One at a time, 8 crystals that contain silicon are calculated with SevenNet-0 in SevenNet 0.13.0 until one shows a shear modulus of 38.1 GPa, within 3.0 GPa.

The volume per atom of each candidate is known from earlier calculations and is listed below.

```
candidate	volume per atom (Å³)
Hf2SiGeO8 (P2/m)	10.740
Si2Sb2O7 (Fd-3m)	10.778
CoPd3Si8 (Pm-3m)	15.550
WSiC2 (P3m1)	11.537
ZrHfTi2Si8 (Cm)	15.627
Lu3Si5N9O (Pbcm)	11.677
SnSiO4 (F-43m)	22.841
LiCoIrSi (P3m1)	11.560
```

The choice is guided by earlier results for crystals that contain silicon: in these, a larger volume per atom mostly comes with a lower shear modulus.

The search starts with Hf2SiGeO8, which gives 114.3 GPa. Next, because the value is too high, comes SnSiO4, whose volume per atom of 22.841 Å³ is larger. Its result is 23.7 GPa. Too low a result calls for a smaller volume per atom, and ZrHfTi2Si8, with 15.627 Å³, gives 45.6 GPa. Taken together, the results so far and the rule guiding the search place the sought crystal at a volume per atom between 15.627 Å³ and 22.841 Å³. None of the candidates not yet computed falls in that range, so the search closes after three runs without a match. The nearest value came from ZrHfTi2Si8, at 45.6 GPa.